## Effect of biaxial strain in the (001) plane on the band gap of Ba3TiAl2O8 (Cm)

The search determines the biaxial strain in the (001) plane at which the band gap of Ba3TiAl2O8 (Cm) reaches 2.235 eV to within 0.006 eV, using WC calculations in SIESTA. Structural relaxation preceded the calculations and was done with PBEsol. The computed data cover only the settings -1, -0.5, 0, +0.5 and +1 %.

A first calculation at 0 % yields 2.296 eV. The result exceeds the target, and a single run fixes no direction, so a trial at -0.5 % is made, giving 2.266 eV. A straight line through the last two runs reaches the target at about -1.02 %, and the nearest available setting, -1 %, gives 2.238 eV. The result matches the target of 2.235 eV within the tolerance, so the search ends after three runs.